## SrO (rock salt): finding the right pressure for a target mean nearest-neighbour distance

What pressure puts the mean nearest-neighbour distance of SrO (rock salt) at 2.435 Å? Within 0.007 Å is good enough. We try settings one by one with rigid-ion Morse in LAMMPS. The choices are 0, 5, 10 and 20 GPa. Those are the only settings we can run.

The first run is at 0 GPa, and it gives 2.573 Å. So far the value is too high. We know that pressure usually brings the atoms closer together. So the next setting is 10 GPa. It gives 2.487 Å. The straight line through the last two results reaches the target near 16.0 GPa. So next is 20 GPa, the closest we have. That gives 2.431 Å. That is within the tolerance. We stop here.